The aim here is to find the biaxial strain in the (0001) plane that gives Si3N4 (P6_3/m) a minimum direct gap of 4.29 eV, within 0.01 eV. I ran the calculations with PBEsol in Quantum ESPRESSO. The settings are limited to -1, -0.5, 0, +0.5 and +1 %, so any run has to use one of them.

At 0 %, the first run gave 4.38 eV. The value is too high, and one run alone does not show the direction. A second run at +0.5 % gave 4.42 eV. A straight line through the last two runs reaches the target at about -1.12 %. The nearest setting available is -1 %, and it gave 4.29 eV. Since this lies within the tolerance, no further runs were needed. The search took three runs in total.